Let me now determine at which shear strain between [100] and [001] the minimum direct gap of ScAlN2 (P4/mmm) equals 1.820 eV to within 0.006 eV. I calculate it with HSE06, running VASP. Before these calculations, the structures had been relaxed with another method, namely r2SCAN. Keep in mind that the only settings I am able to compute are 0, +1.5, +3 and +4.5 %.

To start, I take 0 % and get 1.832 eV.
My first run used a setting at one end of the range, and the value came out too high. That leaves settings on one side only, so I try +1.5 % next, which gives 1.800 eV.
The target 1.820 eV lies between the results for 0 % and +1.5 %, which are neighbouring settings, but neither is close enough. The nearer of the two is 0 %, with 1.832 eV. A straight line between them would reach the target at about +0.6 %.